**A target band gap among crystals that contain arsenic**

I wanted one of 16 crystals that contain arsenic with a band gap of 1.25 eV, within 0.04 eV. The candidates were calculated one by one with PBEsol in FLEUR MaX-R8.1. The structures themselves come from an earlier relaxation with PBE, not with the method used here.

For each candidate, the mean atomic mass is already available:

| candidate | structure | mean atomic mass (u) |
|---|---|---|
| Sn6As3I2Cl | C2/m | 102 |
| CaAgAs | P-62m | 74 |
| GaAlAs2 | P3m1 | 62 |
| AlInAsP | P3m1 | 62 |
| Al4As3P | Pmm2 | 45 |
| Cu2AsCl | P3m1 | 59 |
| AlGa2As2P | I-4m2 | 58 |
| VCrAs2 | P-3m1 | 63 |
| In2AsP | P-4m2 | 84 |
| GaAl3As4 | P-43m | 56 |
| RuOsAs4 | P2/m | 98 |
| RuAs2 | Pnnm | 84 |
| Al4SbAs2P | Pm | 51 |
| GaInAs2 | R-3m | 84 |
| In4SbAsP2 | Pmm2 | 90 |
| B2SbAs | P-4m2 | 55 |

For crystals that contain arsenic, earlier results suggest that those with a higher mean atomic mass mostly have a smaller band gap. That helps narrow down which candidate to try.

I started with In4SbAsP2, which gives 0.00 eV.

That's too low, so next is a crystal with a lower mean atomic mass: Al4As3P, at 45 u. It gives 1.24 eV.

This crystal fits 1.25 eV, which means the search is over after two runs.